Search among films with (110) faces for a given electron affinity

Which of 13 films with (110) faces has an electron affinity of 1.6 eV within 0.2 eV is determined by PBEsol calculations in Quantum ESPRESSO 7.5, one candidate at a time. Each candidate's mean nearest-neighbour distance, as obtained in earlier calculations, is given in the table.

| candidate | crystal structure | film | mean nearest-neighbour distance (Å) |
|---|---|---|---|
| GaN(110) | zinc blende | 8.0 Å | 1.9020 |
| CsRbNiF6(110) | F-43m | 6.1 Å | 2.0335 |
| Pb3SeS2(110) | I4/mmm | 11.9 Å | 2.7639 |
| Na2Se(110) | antifluorite | 19.4 Å | 2.9027 |
| LiCl(110) | rock salt | 3.6 Å | 2.2868 |
| MgS(110) | rock salt | 7.3 Å | 2.4535 |
| GaInP2(110) | I-42d | 4.0 Å | 2.3441 |
| BN(110) | – | 8 Å, B at the surface | 1.5110 |
| SnO2(110) | rutile | 10.1 Å | 2.0275 |
| Mg2ZnCdO4(110) | P4mm | 6.6 Å | 2.1005 |
| Ba3Ca2S5(110) | – | 11 Å, Ca at the surface | 2.9383 |
| RbBr(110) | CsCl type | 11.5 Å | 3.4845 |
| ZnS(110) | zinc blende | 3.8 Å | 2.2380 |

Earlier results for films with (110) faces show that those with a larger mean nearest-neighbour distance mostly have a smaller electron affinity, which guides the choice.

We start with GaInP2(110), which gives 3.8 eV. The value is above the target. A candidate with a larger mean nearest-neighbour distance, Ba3Ca2S5(110) at 2.9383 Å, gives 3.1 eV. Too high, so we move to a larger mean nearest-neighbour distance: RbBr(110), with 3.4845 Å, gives 1.6 eV. This crystal satisfies the target within tolerance and is the one sought.